## The net spin moment per atom of crystals that contain germanium: a screening study

The search covers 8 crystals that contain germanium, with a target net spin moment per atom of 0.26 μB and a tolerance of 0.05 μB. The net spin moment per atom of one candidate at a time is calculated with rSCAN in VASP. All structures were relaxed with PBEsol before these calculations. Previously calculated values of density of states near the Fermi level are as follows.

| candidate | structure | DOS within 0.2 eV of the Fermi level (states/eV per atom) |
|---|---|---|
| Co3Ge2Te2 | R-3m | 0.6 |
| FeGe | P2_13 | 0.8 |
| Mn3GaCo3Ge | P4mm | 0.8 |
| Nb3Co3SiGe2 | P-62m | 0.7 |
| Ti3Co3SiGe2 | P-62m | 0.6 |
| VNi2Pd3SiGe2 | Pm | 0.5 |
| Hf3Co3SiGe2 | P-62m | 0.5 |
| LaMn2Ge2 | I4/mmm | 0.8 |

The choice of candidates follows a trend seen in earlier results for crystals that contain germanium, where a higher density of states near the Fermi level mostly goes with a larger net spin moment per atom.

Candidate 1 is Co3Ge2Te2, and the result is 0.60 μB.

The value lies above the target, so VNi2Pd3SiGe2, whose density of states near the Fermi level is lower at 0.5 states/eV per atom, is calculated next. It gives 0.26 μB.

This matches the target within the tolerance, so this crystal is the one sought.